Which of 14 crystals of space group Pm has a Young's modulus of 289.2 GPa, within 10.0 GPa? We calculate the Young's modulus one candidate at a time with PET-OMat-S in UPET 0.3.1. We start from the volume per atom of the candidates, as found in earlier calculations.

| candidate | volume per atom (Å³) |
|---|---|
| PtIr3Si3Ge | 15.1 |
| Ta3VB4 | 10.9 |
| Al6Sb2As3P | 25.2 |
| Mo2SiGe3 | 15.6 |
| MnNiB2P2 | 10.7 |
| HfTi5C3N3 | 10.3 |
| MgZnCd2S4 | 23.9 |
| Zr2TiPdSi4 | 16.3 |
| FeNiP | 11.0 |
| AlNi2Cu3 | 11.9 |
| Al2GaInSb3As | 30.0 |
| Pd5Pt3Si4Ge4 | 16.0 |
| Fe2NiOsB4 | 8.6 |
| TiNiIr2Si4 | 14.1 |

Since earlier results for crystals of space group Pm mostly pair a larger volume per atom with a lower Young's modulus, we choose candidates accordingly.

Starting with MnNiB2P2, we obtain a Young's modulus of 216.5 GPa.

The result is below the target. Next is Fe2NiOsB4, with a smaller volume per atom of 8.6 Å³, giving 290.6 GPa.

With this result the crystal meets the target of 289.2 GPa, and we stop after two runs.